The aim of this part is to find the thickness of a film with (001) faces at which the minimum direct gap of AlN (rock salt) reaches 3.39 eV, to within 0.02 eV, using PBEsol calculations in GPAW. Only the settings 4, 6.1, 8.1 and 10.1 Å were available for the runs.

The search begins at 8.1 Å, where the result is 3.34 eV. This is too low, and one run alone does not show which way to go, so a second run was made at 4 Å, which gives 3.06 eV. Since the last change moved the value away from the target, I went to the other side instead, to 10.1 Å, where the result is 3.38 eV. This meets the target of 3.39 eV within the tolerance, which brought the search to an end.